Aim: find which of 10 crystals that contain silicon has a minimum direct gap of 4.442 eV, within 0.100 eV. The minimum direct gap is calculated with PBEsol in GPAW 26.7.0, one candidate at a time. The crystal structures were relaxed beforehand with LDA, a different method.

The candidates, with their known mean atomic mass:

| candidate | structure | mean atomic mass (u) |
|---|---|---|
| SiO2 | P4_32_12 | 20.0 |
| SiO2 | P4_12_12 | 20.0 |
| Si5SnC6 | P3m1 | 27.6 |
| Ge2SiN4 | P2_1/m | 32.8 |
| SiGeO4 | P-6m2 | 27.5 |
| SiGeO4 | Cmmm | 27.5 |
| SnSiO3 | Amm2 | 39.0 |
| SiGe3 | C2/m | 61.5 |
| Si2N2O | Cmc2_1 | 20.0 |
| SnSiO4 | P-6m2 | 35.1 |

Earlier results for crystals that contain silicon show a trend. Those with a higher mean atomic mass mostly have a smaller minimum direct gap. This guides the choice of candidates.

Si5SnC6 is calculated first. The minimum direct gap is 2.377 eV. The last result is too low, so the search moves to a lower mean atomic mass. SiO2 (P4_32_12) (20.0 u) gives 5.714 eV. Above the target. Next candidate: SiGeO4 (P-6m2), with a higher mean atomic mass of 27.5 u. Result: 4.473 eV. It matches 4.442 eV within the tolerance. The search ends with this crystal.